### Screening crystals of space group P2_1/c for a given band gap

To find which of 12 crystals of space group P2_1/c has a band gap within 0.200 eV of 3.878 eV, I calculated the candidates in turn with PBEsol, using SIESTA. Before these calculations I had relaxed the crystal structures with r2SCAN. These are the candidates, each with its known mean atomic mass:

```
candidate	mean atomic mass (u)
BaSnS2	80
NaSb	72
NbSbO4	46
HfGeO4	53
LaYAl2O6	38
YScAl2O6	28
TaPO	76
Al4RuOs	67
HfO2	70
Ba2Bi2O5	86
Mg3WO6	35
K2CO3	23
```

The choice was guided by earlier results on crystals of space group P2_1/c: those with a higher mean atomic mass mostly have a smaller band gap. First up was BaSnS2, at 1.630 eV. Too low. Next I took NbSbO4, whose mean atomic mass is lower (46 u), and got 2.152 eV. That was too low. I tried YScAl2O6 next, with a mean atomic mass of 28 u, which is lower, and found 3.148 eV. As the last result was too low, the search moved to a lower mean atomic mass and took K2CO3 (23 u), giving 3.963 eV. So this one fits, and I did not need to look further.